We search 13 crystals that contain gold for a maximum zone-centre phonon frequency without LO shift of 317 cm⁻¹, within 20 cm⁻¹, running MACE-MPA-0 in MACE 0.3.16 for one candidate at a time.

The table below gives the known mean atomic mass of every candidate.

```
candidate            mean atomic mass (u)
NiAu2PtSi4 (Pm)                     95.01
Ba3Au2O6 (I4/mmm)                   81.99
LiAu (CsCl type)                   101.95
Mg2AgAu (P4/mmm)                    88.36
GdAuSb2 (P4/nmm)                   149.44
Cd4CuAuSn4 (C2)                    118.50
LuAuO2 (P6_3/mmc)                  100.98
SrAu2SnO4 (P-3m1)                   83.03
CrAuSe2 (P-3m1)                    101.73
ZrCu2Au (Heusler)                  103.82
ZrAu4S4 (I-42m)                    111.93
Cu2Ag2Au3Sn2 (P3m1)                130.13
GaAuPd2Sn (P3m1)                   119.65
```

For crystals that contain gold, earlier results show that the maximum zone-centre phonon frequency without LO shift is mostly lower where the mean atomic mass is higher. We let this guide the search.

For Ba3Au2O6, the first crystal calculated, the maximum zone-centre phonon frequency without LO shift is 515 cm⁻¹. That result is too high, so a crystal with a higher mean atomic mass comes next: LiAu, whose mean atomic mass is 101.95 u. It gives 307 cm⁻¹. This crystal meets the target, and the search ends after two runs.